Target: a band gap of 1.505 eV, within 0.200 eV, among 12 crystals of space group C222_1. Calculations are PBEsol in VASP 6.6.1, one candidate per run.

From earlier calculations I already have the volume per atom of each candidate:

| candidate | volume per atom (Å³) |
|---|---|
| SiO2 | 15.38 |
| LaP3O9 | 13.92 |
| SiS2 | 23.45 |
| NaLiAl2O4 | 11.61 |
| MgZnHgTe3 | 31.85 |
| AlIn2Sb3 | 32.70 |
| AlGa2AsP2 | 21.01 |
| LaAs3O9 | 15.55 |
| Na2HgSiO4 | 14.54 |
| AlIn2B2Sb5 | 26.13 |
| La3TaO7 | 14.88 |
| SnSiO4 | 16.24 |

For crystals of space group C222_1, earlier results suggest that when the volume per atom is larger, the band gap is mostly smaller. That guides my next pick.

First run: SiO2, with a band gap of 5.586 eV. That is too high, so next is a crystal with a larger volume per atom: MgZnHgTe3, at 31.85 Å³. It gives 0.829 eV. That falls short, so I went to a smaller volume per atom with AlIn2B2Sb5 (26.13 Å³): 0.000 eV. Against the rule of thumb, AlIn2B2Sb5 took the result further from the target, which shows the volume per atom is not all that matters. To bring the value up I chose AlGa2AsP2, whose volume per atom of 21.01 Å³ is smaller. Its result is 1.350 eV. That matches 1.505 eV within tolerance, so I have my crystal.